Which of 13 crystals of three elements has a minimum optical phonon frequency of 104.95 cm⁻¹ within 7.00 cm⁻¹? To answer this, the minimum optical phonon frequency was calculated candidate by candidate using PBEsol in VASP.

The table below lists the bulk modulus of each candidate as known from earlier calculations.

```json
[
  {"candidate": "Zr3CN2", "structure": "I4/mmm", "bulk modulus (GPa)": 258},
  {"candidate": "TaGaO4", "structure": "I4_1/amd", "bulk modulus (GPa)": 248},
  {"candidate": "MgZn3O4", "structure": "Cm", "bulk modulus (GPa)": 139},
  {"candidate": "CaAuBi", "structure": "half-Heusler", "bulk modulus (GPa)": 59},
  {"candidate": "Mg3HgSe4", "structure": "P-43m", "bulk modulus (GPa)": 48},
  {"candidate": "NbVN2", "structure": "P-6m2", "bulk modulus (GPa)": 341},
  {"candidate": "Sc2InCo", "structure": "P4/mmm", "bulk modulus (GPa)": 86},
  {"candidate": "Li2CdAg", "structure": "F-43m", "bulk modulus (GPa)": 49},
  {"candidate": "AlGa3Bi4", "structure": "P-43m", "bulk modulus (GPa)": 42},
  {"candidate": "WMoC2", "structure": "P-3m1", "bulk modulus (GPa)": 382},
  {"candidate": "AlGa2As3", "structure": "Imm2", "bulk modulus (GPa)": 70},
  {"candidate": "Si5SnN8", "structure": "F-43m", "bulk modulus (GPa)": 275},
  {"candidate": "Ga5Sb3P2", "structure": "R3m", "bulk modulus (GPa)": 61}
]
```

Within crystals of three elements, earlier results link a higher bulk modulus to a higher minimum optical phonon frequency in most cases. The candidates were chosen on this basis.

First, WMoC2 was calculated. The result is 193.95 cm⁻¹. Since the value exceeds the target, TaGaO4 was taken next because of its lower bulk modulus of 248 GPa. The result is 109.74 cm⁻¹. This crystal meets the criterion, and the search stops here.